**Finding the share of Pd replaced by Au that gives Cu2AgPd3Sn2 (Pm) a chosen volume per atom**

The task is to find the share of Pd replaced by Au at which Cu2AgPd3Sn2 (Pm) has a volume per atom of 15.67 Å³, give or take 0.09 Å³. We use WC in SIESTA and try one setting after another. Only 0, 33.3, 66.7 and 100 % are available as settings for the runs, and any answer must be chosen from among them.

A first run at 66.7 % gives us 16.77 Å³.
That lies above the target, and one run alone cannot tell us the direction. A second run at 0 % gives 15.68 Å³.
The result lies within the tolerance, which means the search is finished. Reaching 15.67 Å³ took two runs.